A target minimum direct gap among crystals of space group I4/mmm

This section seeks, among 11 crystals of space group I4/mmm, one whose minimum direct gap is 2.5 eV within 0.1 eV. Each candidate is calculated in turn with r2SCAN in VASP 6.6.1. The table below lists the mean nearest-neighbour distance of each candidate, taken from earlier calculations.

```json
[
  {"candidate": "Ca2ZnP2", "mean nearest-neighbour distance (Å)": 2.47},
  {"candidate": "Zr2Hf3O10", "mean nearest-neighbour distance (Å)": 2.19},
  {"candidate": "Ba3PdO4", "mean nearest-neighbour distance (Å)": 2.31},
  {"candidate": "SnPb2Se3", "mean nearest-neighbour distance (Å)": 3.03},
  {"candidate": "BaMg2As2", "mean nearest-neighbour distance (Å)": 2.85},
  {"candidate": "Ag5Cl4F", "mean nearest-neighbour distance (Å)": 2.54},
  {"candidate": "Zr2HfO6", "mean nearest-neighbour distance (Å)": 2.19},
  {"candidate": "Ca4Sb2O", "mean nearest-neighbour distance (Å)": 2.69},
  {"candidate": "Ba4Sb2O", "mean nearest-neighbour distance (Å)": 3.03},
  {"candidate": "Sc4InN5", "mean nearest-neighbour distance (Å)": 2.24},
  {"candidate": "Sr4Sb2O", "mean nearest-neighbour distance (Å)": 2.86}
]
```

The choice of the next candidate draws on earlier results for crystals of space group I4/mmm: there, a larger mean nearest-neighbour distance mostly accompanies a smaller minimum direct gap.

First, Ag5Cl4F is calculated, giving a minimum direct gap of 1.6 eV. The result is too low, so the next candidate should have a smaller mean nearest-neighbour distance: Ba3PdO4, at 2.31 Å, which gives 2.5 eV. Here the tolerance is met, and this crystal is the one that was looked for.